Tuning the mean nearest-neighbour distance of Si3Ge (P-4m2) by pressure

Goal: find the pressure at which the mean nearest-neighbour distance of Si3Ge (P-4m2) equals 2.358 Å to within 0.002 Å. Method: revTPSS calculations in VASP. The available settings are 0, 1.5, 3 and 6 GPa. Values between them cannot be run.

The first setting tried is 6 GPa, which gives 2.312 Å. The next run uses 3 GPa and gives 2.333 Å. This choice follows from two facts: the value so far is too low, and pressure usually brings the atoms closer together.

A linear estimate from the last two runs puts the target near -0.6 GPa. We use the closest available setting, 0 GPa. It gives 2.357 Å. The value is close enough to the target of 2.358 Å, so no further run is needed.